Using the unnamed code and r2SCAN, a series of runs was performed on InSn (Cmme) to locate the pressure at which its lattice parameter c equals 10.467 Å within 0.009 Å. Results can be obtained at 0, 0.5, 1 and 1.5 GPa, but not at intermediate or further settings.

The search begins at 1 GPa, where the result is 10.442 Å.

The result up to this point is too low. Given that pressure usually shortens the lattice parameters, the setting 0.5 GPa is taken next, and it gives 10.488 Å. The search ends without a setting that satisfies the tolerance. The target, 10.467 Å, falls between the results for the adjacent settings 0.5 GPa and 1 GPa. Of these, 0.5 GPa comes closest, giving 10.488 Å. Interpolating linearly, the target would be reached at approximately 0.73 GPa.